## Finding the pressure at which Y3AlO6 (R3) reaches a set density

Sought is the pressure that brings the density of Y3AlO6 (R3) to 5.060 g/cm³, to within 0.020 g/cm³, as calculated with MACE-MPA-0 in MACE. Only the following settings are available: 0, 3, 6, 9 and 12 GPa.

Run one is made at 12 GPa and gives 5.355 g/cm³. Known from physics: pressure raises the density. With the current value too high, the search moves to 6 GPa and obtains 5.168 g/cm³. By a linear estimate from the last two runs, the target lies near 2.5 GPa. The closest setting available, 3 GPa, gives 5.072 g/cm³. That result is close enough to the target of 5.060 g/cm³, and the search stops after three runs.

Below is a summary of all runs, kept in the order in which they were performed.

```
pressure (GPa)	density (g/cm³)
12	5.355
6	5.168
3	5.072
```